## Tuning the mean nearest-neighbour distance of Cu2IrReN6 (R-3) by pressure

At which pressure does the mean nearest-neighbour distance of Cu2IrReN6 (R-3) come to 1.915 Å? The tolerance is 0.002 Å. Runs are done with LDA in SIESTA. Calculations can be done for 0, 4, 8, 12 and 16 GPa and for no other settings.

Starting point: 0 GPa. Result: 1.927 Å.

The result is too high. From physics, pressure usually brings the atoms closer together. That points to 4 GPa as the next setting. 4 GPa gives 1.916 Å.

The target was 1.915 Å. This result is within the tolerance. No further runs are needed.